## Solution: a crystal among point defects in crystals that contain sulfur with a set change in volume per atom

Which of 9 point defects in crystals that contain sulfur has a change in volume per atom of 1.1 %, within 0.1 %? The change in volume per atom is calculated with r2SCAN in the unnamed plane-wave code, one candidate at a time. We begin from earlier calculations, which give the following distance to the site's neighbours for the candidates.

```
candidate   crystal structure                                            defect  mean distance to neighbours (Å)
Mg2ZnSe2S              Cmc2_1                        Cd-doped, cell of 48 atoms                            2.579
Zn2Cd3S5                   Cm                        In-doped, cell of 30 atoms                            2.572
Cd3SeS2                 P-3m1                                          12.5% Bi                            2.918
InAgS2                 Pna2_1                        Br-doped, cell of 32 atoms                            2.900
CdAg2SiS4              Pmn2_1                        As-doped, cell of 32 atoms                            2.314
Cd2TeS                   P3m1  16.7% Sb, +3% biaxial strain in the (0001) plane                            2.829
ZrP2S6                 P4_2/m                        Pb-doped, cell of 36 atoms                            2.610
Cu2ZnSnS4               I-42m                        Si-doped, cell of 32 atoms                            2.174
Mg2ZnCd2S5               Imm2                        Te-doped, cell of 30 atoms                            2.741
```

The choice is guided by earlier results for point defects in crystals that contain sulfur, in which a larger distance to the site's neighbours mostly comes with a larger change in volume per atom.

We begin with Si-doped Cu2ZnSnS4. Its change in volume per atom comes out as −2.5 %. The result is below the target. We therefore turn to a crystal with a larger distance to the site's neighbours, namely Cd-doped Mg2ZnSe2S (2.579 Å), and obtain 1.0 %. This crystal meets the target of 1.1 % within the tolerance, so it is the one we wanted.